**Matching a target Young's modulus within a set of crystals of three elements**

The aim of this numerical experiment is to find, among 13 crystals of three elements, one whose Young's modulus is 97.8 GPa within 6.0 GPa. The Young's modulus is calculated with PBEsol in VASP, one candidate at a time. Earlier calculations provide the volume per atom for every candidate, and these values are collected in the table below.

| candidate | volume per atom (Å³) |
|---|---|
| GeCS4 (I-4) | 19.04 |
| CaPbTe2 (R-3m) | 32.64 |
| SrCa3F8 (Pm-3m) | 13.98 |
| Cd3HgS4 (P-43m) | 24.98 |
| Al5As4P (Imm2) | 22.40 |
| VWB4 (Pmma) | 8.23 |
| In5Sb3As2 (R3m) | 32.03 |
| Lu3InN (Pm-3m) | 19.68 |
| CaPbSe2 (R-3m) | 27.13 |
| K4BeSb2 (R-3m) | 39.49 |
| Ge3Se2S (P-3m1) | 20.66 |
| CoSiGe (P4/mmm) | 13.50 |
| MgNi2Sn (Heusler) | 14.14 |

In earlier results for crystals of three elements, those with a larger volume per atom have mostly shown a lower Young's modulus, and the selection of candidates relies on this.

The calculation for Ge3Se2S, the first candidate, yields 121.5 GPa.

To bring the value down toward the target, a crystal with a larger volume per atom is chosen next: Al5As4P, at 22.40 Å³, which gives 103.3 GPa.

The crystal therefore matches the target within the tolerance and is the one the search was looking for.